# Crystals of four elements screened for a target bulk modulus

The task is to find, among 10 crystals of four elements, a crystal with a bulk modulus of 83.63 GPa, within 3.00 GPa. Candidates are calculated one after another with PW91 in SIESTA 5.4.2. The table below lists the volume per atom of every candidate, taken from earlier calculations.

| candidate | structure | volume per atom (Å³) |
|---|---|---|
| AlIn3BiAs3 | Amm2 | 30.72 |
| AlIn2Sb2P | P3m1 | 31.29 |
| AlGaAg2Te4 | I-4 | 31.98 |
| AlInSbAs | P3m1 | 30.16 |
| AlIn2SbAs2 | I-4m2 | 29.68 |
| Sr2NbSnO6 | P4/mmm | 14.16 |
| LuZnAlPd | F-43m | 17.38 |
| Ba2ZrHfO6 | P4/mmm | 14.97 |
| Y4AlPd4Bi | P4/m | 22.32 |
| KHfPBr2 | P-6m2 | 31.43 |

For crystals of four elements, earlier results indicate that a larger volume per atom mostly goes with a lower bulk modulus, and the choice of candidates is guided by this.

The calculation for KHfPBr2, the first candidate, yields 40.11 GPa.

The value is below the target, which points to a smaller volume per atom. Accordingly, Y4AlPd4Bi (volume per atom 22.32 Å³) is calculated and gives 84.61 GPa.

This agrees with the target of 83.63 GPa within the tolerance, which identifies the crystal sought after two runs.